I looked among 12 crystals that contain tellurium for an effective electron mass of 1.603 mₑ, within 0.040 mₑ. The effective electron mass was calculated for one candidate after another, with PBEsol+D3(BJ) in GPAW 26.7.0. The structures used here were relaxed beforehand with r2SCAN+D3(BJ). For each candidate, the band gap is already known from earlier calculations. I collect these values in the following table.

```
candidate,band gap (eV)
Ga8Te2Se3S3 (Cm),0.9
TeCl4 (I4_1/amd),2.9
Bi3SbTe4S2 (Cm),0.3
Al8Te2Se3S3 (Cm),1.0
TeBr2 (rutile),0.7
In8Te2Se3S3 (Cm),0.4
TeBr4 (I4_1/amd),2.3
BiTeI (P3m1),1.2
Ga4TeSeS2 (Cm),0.9
Al2TeSe (P-6m2),0.9
TeI4 (I4_1/amd),1.4
GaSb3Te2SeS3 (Cm),0.4
```

I relied on a trend seen in earlier results for crystals that contain tellurium: where the band gap is larger, the effective electron mass is mostly larger as well. The first candidate is Al8Te2Se3S3, and its effective electron mass comes out as 0.447 mₑ. The result lies below the target, so the next candidate was TeCl4, with a larger band gap of 2.9 eV. Its result is 1.580 mₑ. I therefore take this crystal as the answer to the search, after two runs in total.